Finding the biaxial strain in the (0001) plane at which Ga2In2TeSe3 (P3m1) reaches a target volume per atom

For Ga2In2TeSe3 (P3m1), the biaxial strain in the (0001) plane giving a volume per atom of 28.677 Å³ within 0.030 Å³ is located with PBE+D3(BJ) calculations in GPAW. Runs exist for 0, +0.5, +1 and +1.5 % and for no other setting.

The calculation at 0 % comes first and gives 28.147 Å³. The current value is too low, and stretching a crystal usually gives it more volume. Accordingly, +1 % is tried next and yields 28.500 Å³. A linear estimate from the last two runs puts the target at about +1.50 %. The nearest setting available is +1.5 %, which gives 28.687 Å³. This lies within tolerance, so the search stops after three runs.